## Target mean nearest-neighbour distance: a search among crystals of space group P6_3/mmc

This workflow searches 15 crystals of space group P6_3/mmc for a mean nearest-neighbour distance of 2.69 Å, accepting results within 0.03 Å. Each candidate is calculated in turn with PBE in GPAW 26.7.0. For all candidates, the mean atomic mass is available in advance:

```
candidate,mean atomic mass (u)
Sn,118.7
InCoNi,77.5
CsTiCl3,57.4
ScInSe3,79.3
Nb2GaC,66.9
Li3As,23.9
BaTiTe3,113.6
Zr2Al3C4,34.6
CsLiTe2,98.8
SrTiTe3,103.7
Ni2Si,48.5
Li2MgGa,27.0
BaAgAs,106.7
AlInSe3,75.7
Li9Ge4,27.2
```

In earlier results for crystals of space group P6_3/mmc, crystals whose mean atomic mass is higher mostly have a mean nearest-neighbour distance that is larger as well. This trend steers the search.

1. For the first candidate, Sn, the result is 2.87 Å.
2. Too high. The next choice is SrTiTe3, whose mean atomic mass of 103.7 u is lower, and it yields 2.97 Å.
3. Unexpectedly, SrTiTe3 moves the result away from the target, indicating that more than the mean atomic mass is at work. Further candidates are therefore calculated. As the value exceeds the target, a crystal with a lower mean atomic mass is chosen next. This is Nb2GaC, at 66.9 u, and the result is 2.35 Å.
4. Linear estimate for the mean atomic mass at the target: about 87.1 u. Nearest remaining candidate: ScInSe3, at 79.3 u, giving 2.68 Å.

This crystal meets the target of 2.69 Å, which concludes the search after four runs.